Matching a set effective electron mass within crystals with the cubic perovskite structure

To find which of 11 crystals with the cubic perovskite structure reaches an effective electron mass of 0.20 mₑ within 0.01 mₑ, the effective electron mass is calculated for one candidate after another with PBE in FLEUR. The structures used here come from an earlier relaxation with r2SCAN.

The band gap of each candidate is known from previous calculations:

```
candidate  band gap (eV)
CaHfO3              3.73
CsPbCl3             2.09
CaSnO3              1.85
HfPbO3              2.47
CaTiO3              1.92
CsPbI3              1.42
CaZrO3              3.34
BaZrO3              3.21
AlBiO3              1.63
SrTiO3              1.87
CsCdF3              3.37
```

Among crystals with the cubic perovskite structure, a larger band gap mostly goes with a larger effective electron mass, according to earlier results. The search uses this.

The first candidate is CaTiO3, with a calculated effective electron mass of 0.55 mₑ.

Too high. The next choice is CsPbI3, whose band gap is smaller at 1.42 eV. It yields 0.17 mₑ.

Joining the last two results by a straight line, the target corresponds to a band gap near 1.46 eV. Next is AlBiO3, at 1.63 eV, giving 0.20 mₑ.

With 0.20 mₑ, AlBiO3 meets the target after three runs.